We look among 11 crystals that contain gallium for one with a formation energy of -2.170 eV/atom, within 0.060 eV/atom. Each candidate is calculated separately with SevenNet-0 in SevenNet 0.13.0.

The volume per atom of every candidate is already known from previous calculations. The values are collected here:

| candidate | volume per atom (Å³) |
|---|---|
| GaAgSbCl (R3m) | 29.03 |
| Al3Ga3Sb2As4 (Cm) | 25.58 |
| InGaZnO4 (R3m) | 12.16 |
| Al3GaSb2As2 (P3m1) | 26.86 |
| Ga6AsP5 (P-4m2) | 21.26 |
| ScGa3N4 (Pm-3m) | 10.31 |
| CeAl2Ga2 (I4/mmm) | 19.77 |
| GaBAs2 (R3m) | 18.21 |
| AlGa3O6 (R3) | 9.73 |
| Y3ScGa2N6 (C2/m) | 12.70 |
| AlGaIn2Se6 (P-6m2) | 25.43 |

Earlier results for crystals that contain gallium show that those with a larger volume per atom mostly have a higher formation energy. We use this to decide which candidate to try next.

Starting with AlGaIn2Se6, we find a formation energy of -0.501 eV/atom.

The value exceeds the target, so AlGa3O6, with a smaller volume per atom of 9.73 Å³, comes next and gives -2.147 eV/atom.

So this is the crystal we were looking for.